# Adjusting pressure to reach a target heat capacity at 300 K for SiO2 (rutile)

To identify the pressure giving a heat capacity at 300 K of 13.57 J/(K·mol of atoms) (tolerance 0.08 J/(K·mol of atoms)) for SiO2 (rutile), we performed PBEsol calculations in Quantum ESPRESSO 7.5 at several settings. Runs are available at 0, 4, 8 and 16 GPa and at no other settings.

The initial setting of 16 GPa results in 13.33 J/(K·mol of atoms).

An undershoot at the very first run, which used the outermost setting, leaves a single direction open. Moving one step in that direction, to 4 GPa, gives 13.94 J/(K·mol of atoms).

A linear estimate based on the last two points places the target near 11.3 GPa. We therefore ran at 8 GPa, the closest setting available, and obtained 13.73 J/(K·mol of atoms).

No available setting meets the tolerance. The target, 13.57 J/(K·mol of atoms), lies between the results for the neighbouring settings 8 GPa and 16 GPa, of which 8 GPa comes closer, at 13.73 J/(K·mol of atoms). Interpolating linearly between them places the target at approximately 11.2 GPa.

For completeness, the calculations are collected in the following table in chronological order.

| pressure (GPa) | isobaric heat capacity at 300 K (J/(K·mol of atoms)) |
|---|---|
| 16 | 13.33 |
| 4 | 13.94 |
| 8 | 13.73 |